The question is which of 8 films that contain zinc has an ionisation energy of 4.60 eV, within 0.03 eV. We calculate the ionisation energy one candidate at a time, with PBEsol in GPAW 26.7.0.

Earlier calculations give the mean nearest-neighbour distance of each candidate, as listed below.

| candidate | crystal structure | film | mean nearest-neighbour distance (Å) |
|---|---|---|---|
| Zn2TeSe(11-20) | R3m | 4.1 Å | 2.4210 |
| ZnHgS2(11-20) | P3m1 | 5.9 Å | 2.3231 |
| BaZn2P2(101) | I4/mmm | 11.4 Å | 2.5696 |
| ZnGeP2(110) | I-42d | 7.7 Å | 2.3005 |
| Zn5Se3O2(110) | – | 10 Å, O at the surface | 2.1747 |
| Zn5Te4Se(100) | Imm2 | 6.4 Å | 2.5129 |
| ZnO(110) | zinc blende | 9.7 Å | 1.9211 |
| ZnCd2SeS2(010) | Imm2 | 12.1 Å | 2.3917 |

We are guided by earlier results for films that contain zinc, in which those with a larger mean nearest-neighbour distance mostly show a lower ionisation energy.

The search begins with ZnGeP2(110), whose ionisation energy turns out to be 5.31 eV.

Too high. The next candidate, BaZn2P2(101), has a larger mean nearest-neighbour distance of 2.5696 Å and gives 4.60 eV.

So this is the crystal in question, and no further candidates need to be checked.